Here the task is to find, among 9 crystals of space group I4/mmm, a crystal whose effective hole mass is 0.4 mₑ, with a tolerance of 0.1 mₑ. Each candidate is calculated separately with GLLB-SC, running GPAW 26.7.0. Before these calculations, the structures had been relaxed with another method, namely PBEsol.

For each candidate the minimum direct gap is already available from earlier calculations. I list them here.

| candidate | minimum direct gap (eV) |
|---|---|
| Ca2ZnN2 | 2.5 |
| Bi2SO2 | 2.6 |
| Cs2HgO2 | 4.6 |
| Ba2SnO4 | 5.6 |
| Ba4As2O | 1.9 |
| Mg2ZnO3 | 5.3 |
| Ca4Sb2O | 2.4 |
| Mg3Br4F2 | 6.8 |
| Pb3Te2S | 0.7 |

Earlier results for crystals of space group I4/mmm show that those with a larger minimum direct gap mostly have a larger effective hole mass. I use this to guide my choice. Starting with Ba2SnO4, I get 1.8 mₑ. That is too high, so I turn to a crystal with a smaller minimum direct gap: Pb3Te2S, at 0.7 eV. It gives 0.2 mₑ. Drawing a straight line through the two latest points, I expect the target at a minimum direct gap of about 1.3 eV. I take Ba4As2O, at 1.9 eV, the nearest one left, and obtain 0.4 mₑ. That is within the tolerance, so this is the crystal I was looking for.